Search among 8 crystals that contain indium for a minimum direct gap of 1.66 eV, tolerance 0.08 eV. Each candidate run separately with HSE03 in VASP. Before these runs, all structures were relaxed with PBE. Table of candidates with their known mean atomic mass:

\begin{tabular}{lr}
\hline
candidate & mean atomic mass (u) \\
\hline
LuGa2InO6 (R3) & 52.52 \\
Ga2In3P5 (I-4m2) & 63.88 \\
ScInN2 (Pmmn) & 46.95 \\
InCuTe2 (I-42d) & 108.39 \\
Sc4InN5 (I4/m) & 36.47 \\
In8SbP7 (Cm) & 78.57 \\
YInN2 (P4/nmm) & 57.94 \\
AlInAsP (Pmm2) & 61.92 \\
\hline
\end{tabular}

Among crystals that contain indium, earlier results link a higher mean atomic mass to a smaller minimum direct gap in most cases. The choice follows this.

First candidate: ScInN2. Minimum direct gap: 2.70 eV. Over target, so higher mean atomic mass next. Candidate Ga2In3P5, mean atomic mass 63.88 u. Result: 1.38 eV. Linear estimate for mean atomic mass: 60.29 u. AlInAsP is closest among those left, with 61.92 u. Value 1.49 eV. This is below the target, so a crystal with a lower mean atomic mass is next: YInN2, with 57.94 u. It gives 1.64 eV. This is the one. We stop here.